Calculations with PBE, run in GPAW 26.7.0, were set up to find the biaxial strain in the (001) plane at which the maximum zone-centre phonon frequency without LO shift of HfNiGe (half-Heusler) reached 251.4 cm⁻¹, give or take 1.0 cm⁻¹. Only a fixed set of settings was available for the simulations: -2, -1, 0, +1 and +2 %.

The initial run was made at -1 % and gave 246.1 cm⁻¹. The first value was too low. Without knowing which way to move, we ran a second calculation at +1 %, which gave 235.1 cm⁻¹. Drawing a straight line through the two latest results suggested about -2.0 %. The nearest setting, -2 %, gave 252.0 cm⁻¹. That settled it. The result lay within the tolerance, and three runs had been enough.